## The mean nearest-neighbour distance of Sc3In2N5 (R-3m) and the pressure needed to reach a given value

Our aim is to find the pressure at which Sc3In2N5 (R-3m) has a mean nearest-neighbour distance of 2.248 Å, within 0.001 Å. To this end we carry out a series of PBEsol calculations in VASP. Here the choice is limited: a run can be performed at 0, 2, 4 and 8 GPa, and at no other setting.

The search opens with a run at 0 GPa, which gives 2.255 Å.

We know that pressure usually brings the atoms closer together. With the current value too high, this points us toward 4 GPa, and the run there gives 2.241 Å.

A straight line through the last two runs reaches the target at about 2.0 GPa. The nearest available setting is 2 GPa, which gives 2.248 Å.

That falls within the tolerance, so no further runs are needed, and the search is complete after three runs.